## Pressure and the product of resistivity and mean free path of Ti2O (CdI2 type)

Calculations with PBEsol in Quantum ESPRESSO are used to determine the pressure at which Ti2O (CdI2 type) has a product of resistivity and mean free path of 16.18 ×10⁻¹⁶ Ω m², within 0.01 ×10⁻¹⁶ Ω m². Runs can be carried out at 0, 2, 4 and 6 GPa, and at no other settings.

At 0 GPa, the initial calculation yields 16.29 ×10⁻¹⁶ Ω m².
Because the opening run at the extreme end of the range already produced a value above the target, the search could move in one direction only. At 4 GPa the result was 16.09 ×10⁻¹⁶ Ω m².
A straight line through the last two runs reaches the target at about 2.2 GPa. The nearest available setting is 2 GPa, which gives 16.18 ×10⁻¹⁶ Ω m².
The result is close enough to the target value of 16.18 ×10⁻¹⁶ Ω m², so the search ends after three runs.